We want a crystal among 11 crystals of three elements whose longitudinal speed of sound is 10.987 km/s to within 0.300 km/s. Each candidate is calculated separately with GFN1-xTB in tblite 0.8.0.

Known values of mean atomic mass for all candidates:

| candidate | mean atomic mass (u) |
|---|---|
| Si2CN4 (P2_1/m) | 18 |
| Si5Sn2Pb (Cmm2) | 73 |
| Si4Ge5Sn (I-4m2) | 59 |
| AlIn2P3 (I-4m2) | 58 |
| Si2Ge5Sn3 (R3m) | 78 |
| Al7AsP6 (Cm) | 32 |
| NbSi3C4 (P3m1) | 28 |
| Si5CN8 (I-4) | 19 |
| Al2AsP (Pmn2_1) | 40 |
| Al2In3P5 (R3m) | 55 |
| B4AsN3 (P-43m) | 20 |

Among crystals of three elements, a higher mean atomic mass has mostly gone with a lower longitudinal speed of sound in earlier results, and the search uses this. Si2Ge5Sn3 is calculated first and gives 4.400 km/s. The last result is below the target, so NbSi3C4 follows, whose mean atomic mass of 28 u is lower. It yields 8.494 km/s. Since the value falls short of the target, we pick Si2CN4, with a lower mean atomic mass of 18 u. Its result is 11.205 km/s. The result meets the target, so this crystal ends the search.